### Finding the share of Ti replaced by Sn that gives a target maximum zone-centre vibration frequency for TiO2 (I4_1/amd)

Question: at what share of Ti replaced by Sn does the maximum zone-centre vibration frequency of TiO2 (I4_1/amd) reach 789.2 cm⁻¹, within 5.0 cm⁻¹? I answered this with PET-OMat-S calculations in UPET 0.3.1. Only 0, 25, 50, 75 and 100 % can be run, and nothing in between.

Starting at 75 % gives 734.6 cm⁻¹. Below the target, and one run cannot tell which way to move. At 25 %: 773.8 cm⁻¹. Fitting a line through the last two results puts the target near 5 %. I ran the nearest setting, 0 %: 789.8 cm⁻¹. The target was 789.2 cm⁻¹, and this result is within the tolerance, which ends the search.